**Finding the pressure at which SnO2 (rutile) reaches a target volume per atom**

The aim is the pressure at which SnO2 (rutile) has a volume per atom of 11.97 Å³, to within 0.04 Å³. Calculations use PBEsol in SIESTA. The available settings are 0, 5, 10 and 15 GPa. No other setting can be run.

At 5 GPa, the first calculation gives 12.22 Å³. It is known that pressure lowers the volume per atom. Because the current value is too high, the next run used 10 GPa and obtained 11.94 Å³. Since the result is within the tolerance, the search ends. By interpolation between runs, the exact value 11.97 Å³ corresponds to about 9.46 GPa.